The question is which pressure brings the volume per atom of CaCu2Si2 (I4/mmm) to 15.093 Å³, within 0.050 Å³. Each run uses LDA in VASP. The search is limited to runs at 0, 2, 4, 6 and 8 GPa.

Run one: 0 GPa, with 15.340 Å³.

The value so far is too high. Since pressure lowers the volume per atom, the next run uses 4 GPa, which gives 14.830 Å³.

On a straight line through the last two points, the target lies at about 1.9 GPa. A run at the nearest setting, 2 GPa, gives 15.071 Å³.

This is within tolerance of the target, 15.093 Å³, and the search ends after three runs.